### Searching among films with (110) faces for a chosen electron affinity

There are 12 films with (110) faces to choose from, and the target is an electron affinity of 0.8 eV, within 0.1 eV. Each candidate gets its own r2SCAN+D3(BJ) calculation in GPAW 26.7.0. These values rest on structures that had already been relaxed with a different method, PBEsol. The table below lists the band gap of each candidate, taken from earlier calculations.

<table>
<tr><th>candidate</th><th>crystal structure</th><th>film</th><th>band gap (eV)</th></tr>
<tr><td>CsBr(110)</td><td>CsCl type</td><td>9.0 Å</td><td>4.67</td></tr>
<tr><td>GaCuSe2(110)</td><td>I-42d</td><td>7.9 Å</td><td>1.45</td></tr>
<tr><td>InAs(110)</td><td>zinc blende</td><td>6.5 Å</td><td>0.63</td></tr>
<tr><td>Cd2SeS(110)</td><td>–</td><td>9 Å, S at the surface</td><td>1.81</td></tr>
<tr><td>LuAuSn(110)</td><td>half-Heusler</td><td>4.6 Å</td><td>0.28</td></tr>
<tr><td>BP(110)</td><td>zinc blende</td><td>16.0 Å</td><td>0.62</td></tr>
<tr><td>GaAgTe2(110)</td><td>I-42d</td><td>6.7 Å</td><td>1.05</td></tr>
<tr><td>Li3Ag2I5(110)</td><td>–</td><td>10 Å, Ag at the surface</td><td>2.27</td></tr>
<tr><td>BaO(110)</td><td>rock salt</td><td>11.7 Å</td><td>2.01</td></tr>
<tr><td>HgTe(110)</td><td>zinc blende</td><td>11.5 Å</td><td>0.72</td></tr>
<tr><td>InAlN2(110)</td><td>I-42d</td><td>10.0 Å</td><td>1.39</td></tr>
<tr><td>CdSe(110)</td><td>–</td><td>9 Å, Se at the surface</td><td>1.79</td></tr>
</table>

A useful pattern holds for films with (110) faces in earlier results: a larger band gap mostly comes with a smaller electron affinity.

Starting with GaCuSe2(110), the calculation gives 3.8 eV. Too high, then. Next is CsBr(110), whose band gap of 4.67 eV is larger, and it yields 0.8 eV. That matches the target of 0.8 eV, so this crystal is the one sought.